# Finding the share of N replaced by P that gives Al3GaIn2N6 (P31m) a chosen maximum zone-centre vibration frequency

This section finds the share of N replaced by P at which Al3GaIn2N6 (P31m) has a maximum zone-centre vibration frequency of 528 cm⁻¹, within 9 cm⁻¹. The runs use SevenNet-0 in SevenNet. Runs are available only at 33.3, 50, 83.3 and 100 %.

The first setting is 83.3 %. It gives 396 cm⁻¹. The result is too low, but one run cannot show which way to move. A second run at 50 % gives 522 cm⁻¹. This lies close enough to the target of 528 cm⁻¹. The search stops after two runs.